Reaching a chosen lattice parameter a in Cu (fcc) by adjusting pressure

At which pressure does the lattice parameter a of Cu (fcc) reach 3.6369 Å, within 0.0020 Å? To answer this, calculations with PW91 in VASP 6.6.1 are run at several settings. A run is possible at each of 0, 1.5, 3 and 4.5 GPa, and these are the only settings we can use.

A first calculation at 1.5 GPa returns 3.6254 Å. The result up to this point is too low. It is known that pressure usually shortens the lattice parameters, so the setting has to be shifted accordingly, and with 0 GPa the calculation gives 3.6379 Å. Since this is within the tolerance, no further runs are needed, and the search ends after two runs.